In this exercise we look among 12 crystals of four elements for one with a minimum direct gap of 0.6 eV, within 0.1 eV. The minimum direct gap is calculated for one candidate at a time with PBEsol in VASP 6.6.1. Before starting, we gather the volume per atom of each candidate from earlier calculations in the following table.

| candidate | structure | volume per atom (Å³) |
|---|---|---|
| Al2Ga3InN6 | R3 | 11.653 |
| Mg3Cd3Se2S4 | Cm | 19.562 |
| Cs4TaGaCl12 | R-3m | 30.529 |
| Mg2CdSnO4 | I4mm | 12.661 |
| Y2GaAsN4 | Pm | 15.122 |
| LiZnAgS2 | I-4m2 | 16.827 |
| Al3GaB2N6 | P31m | 8.927 |
| Zr2HfTiO8 | Cmm2 | 12.021 |
| Ca2HfSnO6 | Pmm2 | 13.431 |
| SrCaNF | R3m | 16.809 |
| CaCd2C3N6 | C2/m | 13.455 |
| SrC2N2O2 | C2/c | 14.308 |

For crystals of four elements, earlier results suggest that a larger volume per atom mostly goes with a smaller minimum direct gap. This trend helps us decide which candidate to try next. The first candidate is CaCd2C3N6, and the calculation gives 2.8 eV. Because the value is above the target, we look for a larger volume per atom and take Mg3Cd3Se2S4 (19.562 Å³). Its result is 0.6 eV. That makes this crystal the one sought, and no further candidates need to be checked.